### Crystals that contain indium: picking one by its band gap

Our task is to find, among 15 crystals that contain indium, a crystal with a band gap of 2.50 eV, within 0.10 eV. Each candidate gets its own GLLB-SC calculation in GPAW. The geometry comes from another method: we relax each crystal structure with PBEsol before computing anything else.

The table gives the mean atomic mass of each candidate, which we know from the start:

```
candidate     structure  mean atomic mass (u)
Ga2InSbP2         I-4m2                    73
ScInN2             R-3m                    47
KInTe2           I4/mcm                   102
AlIn2P3            P3m1                    58
InHO2            Pmn2_1                    37
AlInO3              R3c                    38
Al2InAs3           P3m1                    66
AlIn2Sb3           P3m1                   104
NaInSe2            R-3m                    74
AlGa6InAs2P6         P1                    56
ScInN2         I4_1/amd                    47
Al2In2As3P         Amm2                    67
AlInP2              R3m                    51
InAlSb2              Cm                    96
NbInC2           P6_3mc                    58
```

Among crystals that contain indium, a higher mean atomic mass mostly goes with a smaller band gap, judging by earlier results. That guides our choice here.

We start with InHO2, and its band gap comes out at 4.15 eV.

That lands too high. We choose Al2In2As3P, which has a higher mean atomic mass of 67 u, and get 1.79 eV.

That is too low, so we pick a crystal with a lower mean atomic mass: AlGa6InAs2P6, at 56 u, which gives 2.16 eV.

The result is below the target, so we go for a lower mean atomic mass. With AlInP2, at 51 u, we get 2.43 eV.

This crystal fits 2.50 eV, and the search ends here after four runs.